The share of Ge replaced by Si is sought at which ZnGeN2 (P2_1/c) has a mean nearest-neighbour distance of 1.839 Å within 0.004 Å. Each run is a PBE calculation in the unnamed code. The accessible settings are limited to 0, 25, 50, 75 and 100 %.

The search begins at 75 %, giving 1.826 Å.

Too low. One run gives no direction, so a second is made at 100 %: 1.814 Å.

The last two runs, joined by a straight line, reach the target at about 48 %. The run at 50 %, the nearest setting, yields 1.837 Å.

The result is within the tolerance, so the search stops here, after three runs.

The table lists every run above in the order in which it was made.

```
share replaced (%)  mean nearest-neighbour distance (Å)
75                                                1.826
100                                               1.814
50                                                1.837
```